### Searching crystals that contain lead for a target density

Among 12 crystals that contain lead, we look for one with a density of 4.313 g/cm³ ± 0.200 g/cm³. Candidates are calculated one by one with rev-vdW-DF2 in CP2K. The mean atomic mass of each candidate is known in advance and given below.

| candidate | mean atomic mass (u) |
|---|---|
| Pb4Te3Se (R-3m) | 161 |
| GePb5C4 (R3m) | 116 |
| IrPb (NiAs type) | 200 |
| Si4Ge3Pb2C3 (P3m1) | 65 |
| Si3Ge2Pb3C4 (P3m1) | 75 |
| BaPbPI (Pmm2) | 126 |
| Ge7Sn3Pb2 (Cm) | 107 |
| GePb4C3 (Amm2) | 117 |
| Ag2PbAsI (P3m1) | 125 |
| GePbAs2 (R3m) | 107 |
| Cs2Pb2Br3Cl3 (R-3m) | 103 |
| SnPbTe2 (P4/mmm) | 145 |

The choice follows a trend from earlier results for crystals that contain lead: where the mean atomic mass is higher, the density is mostly higher as well.

For Ge7Sn3Pb2, the first candidate, the calculated density is 5.839 g/cm³. To bring the value down, the next choice has a lower mean atomic mass: Cs2Pb2Br3Cl3, with 103 u, giving 4.260 g/cm³. The result meets the target, so this crystal ends the search.